# Matching a target volume per atom within crystals that contain lead

Among 10 crystals that contain lead, I want one whose volume per atom is 37.809 Å³, within 0.700 Å³. I run PBEsol in GPAW 26.7.0, one candidate after another.

The table gives the known mean atomic mass of every candidate.

| candidate | mean atomic mass (u) |
|---|---|
| MgPb3Te2Se2 (P3m1) | 132.38 |
| CsRbPb2I6 (P4/mmm) | 139.42 |
| ZrTa2PbSe8 (Cm) | 107.67 |
| MgPbTeSe (P3m1) | 109.52 |
| Pb2TeS (P4/nmm) | 143.51 |
| SnPb2Se3 (P-3m1) | 128.34 |
| NaPb3 (Cu3Au type) | 161.15 |
| BaSn2PbO6 (P4/mmm) | 67.79 |
| SiPbAs2 (P3m1) | 96.28 |
| Li2CdPb (Heusler) | 83.37 |

Previous results for crystals that contain lead link mean atomic mass and volume per atom. Those with a higher mean atomic mass mostly have a larger volume per atom, and I choose on that basis. The first calculation, for SiPbAs2, gives 26.679 Å³. Below target. The next choice is MgPb3Te2Se2, with a higher mean atomic mass of 132.38 u, giving 37.547 Å³. So this is the one, and I stop here.